### Screening of crystals that contain titanium for a prescribed effective electron mass

Which of 12 crystals that contain titanium has an effective electron mass of 1.44 mₑ, within 0.08 mₑ? Candidates are calculated one after another with PBE in CP2K 2026.2. All structures had been relaxed with PBEsol before the values were calculated. Earlier calculations give the following values of band gap for the candidates.

| candidate | band gap (eV) |
|---|---|
| HfTi2SiO8 (Pmm2) | 1.67 |
| Hf2TiSiO8 (Imm2) | 2.26 |
| TiHgO3 (R-3c) | 1.47 |
| ZrTi3O8 (C222) | 2.21 |
| Mg2HfTiO6 (Fm-3m) | 1.23 |
| Ti4Pt4Sn3Pb (P-43m) | 0.83 |
| ZrTi2Pb3O9 (P4mm) | 1.53 |
| TiSiO4 (Pmn2_1) | 1.64 |
| BaSrTi2O6 (Pmma) | 1.82 |
| TiSiO4 (P6_3) | 4.11 |
| Ba4ZrTi2SnO12 (Pmm2) | 2.73 |
| Ca2TiPtO6 (C2/m) | 1.19 |

Among crystals that contain titanium, a larger band gap has mostly been found together with a larger effective electron mass in earlier calculations, and the search is guided accordingly.

An effective electron mass of 0.84 mₑ is obtained for Ca2TiPtO6, the first candidate. Since the value is too low, BaSrTi2O6 is calculated next for its larger band gap of 1.82 eV. The result is 0.57 mₑ. BaSrTi2O6 does not follow the rule of thumb, as its result moved away from the target. The band gap thus does not account for everything, and the search is continued. Since the value is too low, Hf2TiSiO8 is calculated next for its larger band gap of 2.26 eV. The result is 1.43 mₑ. The crystal sought is thus identified after three runs.